# Finding a crystal with a given minimum direct gap among crystals that contain lead

The question is which of 14 crystals that contain lead has a minimum direct gap of 2.03 eV, within 0.08 eV. It is answered by calculating the minimum direct gap of the candidates one by one, with PBE in CP2K 2026.2. The table below gives the volume per atom for each candidate, as obtained in earlier calculations.

| candidate | volume per atom (Å³) |
|---|---|
| Pb6SeS5 (C2/m) | 28.00 |
| PtPbF6 (R-3m) | 14.41 |
| CaHgPbSe3 (P-6) | 36.58 |
| Cd3PbSe2S2 (Pm) | 30.58 |
| Pb6Te5Se (P2/m) | 34.47 |
| BaTi2PbO6 (Pmm2) | 13.85 |
| HfTiPb2O6 (I4mm) | 13.65 |
| PbS (P6_3/mmc) | 33.62 |
| SiPbO4 (F-43m) | 25.07 |
| Zn5PbS6 (P3m1) | 22.35 |
| SrSn2PbO6 (Amm2) | 14.33 |
| Pb2SbBr (P3m1) | 40.17 |
| TaPb2BiO6 (R-3) | 15.62 |
| ScNbPb2O6 (Amm2) | 14.40 |

From earlier results it is known that, for crystals that contain lead, the minimum direct gap is mostly smaller when the volume per atom is larger. This rule, which is limited to crystals that contain lead, is followed here.

The calculation is first made for Pb6SeS5, giving 0.41 eV. A smaller volume per atom should bring the value up, so HfTiPb2O6 is chosen, with 13.65 Å³. Its result is 2.61 eV. From the last two results, a straight line suggests a volume per atom of about 17.43 Å³. The candidate closest to this is TaPb2BiO6, with 15.62 Å³, and a value of 2.05 eV is found. This crystal is therefore the one that was looked for, and the search is complete.